### Screening crystals that contain gallium for a target maximum zone-centre phonon frequency without LO shift

We are looking for a crystal with a maximum zone-centre phonon frequency without LO shift of 241.27 cm⁻¹, give or take 20.00 cm⁻¹, among 14 crystals that contain gallium. Each candidate is calculated in turn with PET-OMat-S, using UPET. For guidance, the known mean atomic mass of each candidate:

| candidate | structure | mean atomic mass (u) |
|---|---|---|
| YGaInAs3 | C2/m | 83.04 |
| GaFe6Si | R-3m | 54.11 |
| Zn6GaBi | R-3m | 83.87 |
| AlGaPN | Pmc2_1 | 35.42 |
| Al3GaCu2 | Pmmm | 46.29 |
| Ga6Mo | Fm-3m | 73.47 |
| Mn6AlGa | Cmmm | 53.29 |
| ScGa3C3 | P-6m2 | 41.45 |
| GaFe2Co3 | P4/mmm | 59.70 |
| AlGa4Sb5 | Imm2 | 91.47 |
| Ti2AlGa | Cmmm | 48.11 |
| Ga4NiIr3 | Im-3m | 114.28 |
| GaInBiSb | R3m | 128.82 |
| Sc4GaN5 | R3m | 31.96 |

Among crystals that contain gallium, a higher mean atomic mass has mostly gone with a lower maximum zone-centre phonon frequency without LO shift in earlier results. The search uses this as a guide.

First up is GaInBiSb, which gives 172.63 cm⁻¹. As the result is below the target, the next candidate should have a lower mean atomic mass. Ga4NiIr3, at 114.28 u, comes out at 227.03 cm⁻¹. This crystal meets the target of 241.27 cm⁻¹, so no further candidates need checking.